**Biaxial strain in the (001) plane as a control parameter for the density of Ga3AlN4 (Cm)**

For Ga3AlN4 (Cm), the biaxial strain in the (001) plane is sought at which the density comes to 5.16 g/cm³, with a tolerance of 0.01 g/cm³. The runs are PBE calculations performed in VASP 6.6.1. Within the present scheme, calculations are possible exclusively at -1, 0, +1 and +2 %.

A first calculation at 0 % gives 5.28 g/cm³.

The current value is too high. It is known that stretching a crystal usually lowers its density. The search therefore moves to +2 %, which yields 5.15 g/cm³.

Since this is within the tolerance, the search terminates here, having required two runs.

Interpolation between the runs places the setting for exactly 5.16 g/cm³ at about +1.85 %.